# Dependence of the mean nearest-neighbour distance of Nb4AsP3 (Cm) on share of Nb replaced by Ta

We determine the share of Nb replaced by Ta at which the mean nearest-neighbour distance of Nb4AsP3 (Cm) reaches 2.5522 Å, within 0.0006 Å, using PET-OMat-S calculations in UPET 0.3.1. Calculations are available only at 0, 25, 50, 75 and 100 %.

At 0 %, the first calculation yields 2.5585 Å. Because the first run, at the end of the range, produced a value above the target, the search continued on the only side left. The run at 50 % gave 2.5507 Å. The target lies between the results at 0 % and 50 %, so the next run is at 25 %, which lies between them. It gives 2.5539 Å. Neither 25 % nor 50 % reaches 2.5522 Å within the tolerance, although the two neighbouring settings bracket it. A linear fit through both results gives about 38 %. The best available setting is 50 %, with 2.5507 Å.